The question is which of 16 crystals that contain magnesium has an effective hole mass of 0.393 mₑ, within 0.050 mₑ. We calculate the effective hole mass one candidate at a time with PBE in GPAW 26.7.0.

The band gap for each candidate is already known from earlier calculations:

| candidate | structure | band gap (eV) |
|---|---|---|
| MgZnCd6Hg2Te10 | Pm | 0.33 |
| MgCd2SnSe4 | Pmm2 | 0.87 |
| Mg2Zn2H5F3 | Cm | 2.38 |
| BaCaMgTeO6 | F-43m | 2.24 |
| Mg6Zn3CdO10 | Pm | 2.34 |
| MgTiO3 | R3m | 2.33 |
| MgTe | P6_3mc | 2.36 |
| MgZnSe2 | Cmmm | 1.78 |
| Mg3Te2Se | P-6m2 | 0.53 |
| MgHfZnSiO6 | R3 | 3.93 |
| MgZnSiO4 | Imma | 2.99 |
| MgZrAl2O6 | R32 | 3.72 |
| MgHfAl2O6 | Imm2 | 3.87 |
| MgZn2CdSe4 | P-42m | 1.24 |
| MgZnSe2 | Cm | 1.75 |
| MgTiSe3 | R-3 | 0.34 |

For crystals that contain magnesium, earlier results point to a trend: the band gap and the effective hole mass mostly rise together. So a larger band gap suggests a larger effective hole mass, and we pick accordingly.

For the first candidate, MgTiO3, the effective hole mass is 1.536 mₑ. The result is above target, so a smaller band gap is called for. MgTiSe3 has 0.34 eV and comes out at 0.314 mₑ. A straight line through the last two results puts the target at a band gap of about 0.47 eV. Of the crystals left, Mg3Te2Se comes nearest, at 0.53 eV, and it gives 0.403 mₑ. The search ends here after three runs: Mg3Te2Se gives 0.403 mₑ, within tolerance of the target of 0.393 mₑ.